Finding the biaxial strain in the (001) plane that gives Si7Ge3C4 (Imm2) a chosen mean nearest-neighbour distance

Task: find the biaxial strain in the (001) plane that brings the mean nearest-neighbour distance of Si7Ge3C4 (Imm2) to 1.9923 Å. The result may deviate by 0.0010 Å. We compute with PBEsol in VASP 6.6.1. We can run the calculation at -3.6, -2.4, -1.2 and 0 %, and at no other setting.

A run at 0 % comes first. It returns 2.0093 Å. The value so far is too high. We know that stretching a crystal usually moves its atoms apart. The next setting is therefore -2.4 %. It gives 1.9921 Å. This is close enough. The search is complete after two runs.